Finding the pressure that gives CaTi2PbO6 (P4/mmm) its target density

We want the pressure at which the density of CaTi2PbO6 (P4/mmm) comes to 6.06 g/cm³, give or take 0.01 g/cm³. Calculations with MACE-MPA-0 in MACE 0.3.16 should tell us. For this study, runs are limited to 0, 2, 4 and 8 GPa, with nothing in between.

The first run, at 0 GPa, gives 6.00 g/cm³.

So far the result is too low. We know that pressure raises the density, so that points to 4 GPa as the next setting. It gives 6.13 g/cm³.

From the last two runs, a linear estimate lands at about 1.8 GPa. The closest setting we can use is 2 GPa. Result: 6.06 g/cm³.

Close enough to the target of 6.06 g/cm³, so we are done after three runs.